The task is to find, among 9 crystals that contain silicon, a crystal with an elastic constant C12 of 68.96 GPa to within 4.00 GPa. Each candidate is calculated in turn with PET-OMAD-S in UPET.

For each candidate, the volume per atom has already been calculated, and these values are collected in the following table.

| candidate | structure | volume per atom (Å³) |
|---|---|---|
| Si3Ge2SnC2 | P3m1 | 16.7 |
| Si7GeC8 | F-43m | 10.5 |
| SiSn2Pb | P3m1 | 32.1 |
| TaWMo2Si8 | I-4m2 | 13.6 |
| Hf3Si5C8 | P-4 | 12.2 |
| SiGe | P-6m2 | 21.2 |
| SiGe | wurtzite | 21.2 |
| Si3N4 | P31c | 10.5 |
| CrSi2 | P6_422 | 11.6 |

For crystals that contain silicon, earlier results indicate that the elastic constant C12 is mostly lower where the volume per atom is larger, and the search made use of this. Starting with SiGe (P-6m2), the calculated elastic constant C12 is 49.15 GPa. Since the result lies below the target, we turn to a crystal with a smaller volume per atom, namely Si3Ge2SnC2 (16.7 Å³), which yields 64.64 GPa. A linear estimate from the last two results places the target near a volume per atom of 15.4 Å³, so we take TaWMo2Si8, the closest remaining candidate at 13.6 Å³, which yields 61.21 GPa. Against the rule of thumb, the step to TaWMo2Si8 moved the result away from the target. The volume per atom is therefore not all that matters, and we carry on. To raise the result, we choose a crystal with a smaller volume per atom, CrSi2 at 11.6 Å³, which gives 69.93 GPa. The search thus ends with this crystal as the one that was sought.